### On the pressure required for a prescribed volume per atom of CoCu5Sn2 (Pmm2)

Calculations with PBE in VASP 6.6.1 are used to find the pressure at which the volume per atom of CoCu5Sn2 (Pmm2) is 13.918 Å³, within 0.050 Å³. The set of settings at which runs are possible is limited to 0, 2.5, 5 and 10 GPa.

Starting at 0 GPa, the calculation returns 14.218 Å³. The current value is too high. It is known that pressure lowers the volume per atom. The search therefore moves to 2.5 GPa, which yields 13.933 Å³. The target, 13.918 Å³, is thus reached within the tolerance after two runs.